This search concerned the biaxial strain in the (010) plane needed for Ta2WMoC4 (Amm2) to reach a density of 12.69 g/cm³, within 0.06 g/cm³. The density was calculated with PBEsol, using the unnamed plane-wave code. Runs were possible at -3, -1.5, 0, +1.5 and +3 % and at no intermediate or further settings.

Starting at -3 %, the first result was 13.98 g/cm³.

At this stage the result was too high. It is known that stretching a crystal usually lowers its density, so the search moved to -1.5 %. There the value was 13.64 g/cm³.

A straight line through the last two runs reached the target at about +2.7 %. The nearest available setting was +3 %, which gave 12.69 g/cm³.

This met the target within the tolerance, which concluded the search.